This search goes through 10 crystals of four elements to find one with a maximum zone-centre phonon frequency without LO shift of 802.5 cm⁻¹, within 20.0 cm⁻¹. Candidates are calculated one by one with PBEsol, using the unnamed plane-wave code. The following table gives the mean nearest-neighbour distance of the candidates, taken from earlier calculations.

| candidate | structure | mean nearest-neighbour distance (Å) |
|---|---|---|
| Ga8As4P3N | R3m | 2.2628 |
| K2TaSbO6 | P4/mmm | 2.1510 |
| W2MoSi4Ge2 | Fmm2 | 2.5984 |
| SrZr2PbO6 | I-42m | 2.1912 |
| HgPb2SeS2 | P-3m1 | 2.8724 |
| BeCd5Te4Se2 | P3m1 | 2.6406 |
| TaNb2WC2 | P3m1 | 2.1546 |
| La2SnPbO6 | R-3 | 2.1787 |
| SrCaCd4As4 | C2/m | 2.7653 |
| Ag2HIO | Pnma | 1.8259 |

Among crystals of four elements, a larger mean nearest-neighbour distance mostly goes with a lower maximum zone-centre phonon frequency without LO shift, as earlier results show. We use this to choose among the candidates. First, Ga8As4P3N is calculated. The result is a maximum zone-centre phonon frequency without LO shift of 427.7 cm⁻¹. Too low. Following the rule of thumb, we pick K2TaSbO6, with a smaller mean nearest-neighbour distance of 2.1510 Å. The result is 808.0 cm⁻¹. This result is within the tolerance, so this is the crystal being sought.